## Finding the pressure at which SrTi2PbO6 (P4/mmm) has the required minimum direct gap

r2SCAN calculations in GPAW are used to find at which pressure the minimum direct gap of SrTi2PbO6 (P4/mmm) equals 1.790 eV, within 0.007 eV. Calculations can be carried out only at the following settings: 0, 5, 10 and 20 GPa.

The first run, at 0 GPa, gives 1.932 eV. With the first run at the end of the available range and its result too high, all remaining candidates lie on one side. 5 GPa is tried next and gives 1.899 eV. Drawing a straight line through the last two results points to about 21.5 GPa. At 20 GPa, the nearest setting available, the result is 1.789 eV. The search is complete, since this value is within the tolerance.